Runs with SevenNet-0 in SevenNet are used to find the share of P replaced by As at which SnP (rock salt) reaches a volume per atom of 24.0 Å³. A deviation of up to 0.1 Å³ is accepted. The runs are limited to 0, 25, 50, 75 and 100 %.

The search begins with a run at 0 %, which gives 21.8 Å³.

The first run sat at the edge of the available settings. Its value came out too low. All remaining candidates lie on one side, and 50 % is next. It yields 23.1 Å³.

A straight line through the last two runs reaches the target at about 85 %. The nearest available setting is 75 %. It gives 24.0 Å³.

This falls within the tolerance of the target value, 24.0 Å³. The search ends after three runs.